The question considered here is the pressure at which Ti2GePbO6 (P4/mmm) attains a mean nearest-neighbour distance of 2.0720 Å, with a tolerance of 0.0030 Å. Calculations with PBEsol, carried out in VASP 6.6.1, are used to answer it. Calculations are available only at 0, 5, 10 and 20 GPa.

The first run, at 20 GPa, gives 2.0293 Å.

Pressure usually brings the atoms closer together, as is known. As the value so far is too low, the search continues with 5 GPa, which produces 2.0708 Å.

This lies within the tolerance, and no further runs are required.